A screen of crystals that contain aluminium for a chosen maximum zone-centre phonon frequency without LO shift

Which of 14 crystals that contain aluminium has a maximum zone-centre phonon frequency without LO shift of 670 cm⁻¹, within 20 cm⁻¹? To answer this, we run PET-OMat-S calculations in UPET 0.3.1, one candidate at a time. The following table gives the mean atomic mass for each candidate, which is known before the search.

| candidate | mean atomic mass (u) |
|---|---|
| Al2Ni2Cu3 (R3m) | 52 |
| Mg3Al2Pd3 (Pmm2) | 56 |
| Al2GaBiSb4 (P-4m2) | 102 |
| AlNi (WC type) | 43 |
| LaAl (CsCl type) | 83 |
| Al3BiSbP (P3m1) | 74 |
| NbAl2Ru3 (Cmmm) | 75 |
| Al5Co3Cu4 (Cmm2) | 47 |
| Ta3AlNi8 (R3m) | 87 |
| VAl2BiO6 (R3) | 41 |
| Al4CuRh (P4/mmm) | 46 |
| ScAl2GaN4 (P-42m) | 28 |
| ScHfAl (P4/nmm) | 83 |
| BaAlAg2 (R-3m) | 95 |

The choice follows a trend from earlier results. In crystals that contain aluminium, the maximum zone-centre phonon frequency without LO shift is mostly lower when the mean atomic mass is higher.

Our first calculation treats ScHfAl and gives a maximum zone-centre phonon frequency without LO shift of 264 cm⁻¹. Since the last value is too low, the next candidate is ScAl2GaN4, with a lower mean atomic mass of 28 u. We obtain 685 cm⁻¹. The result falls within the tolerance, so this is the crystal the search is after.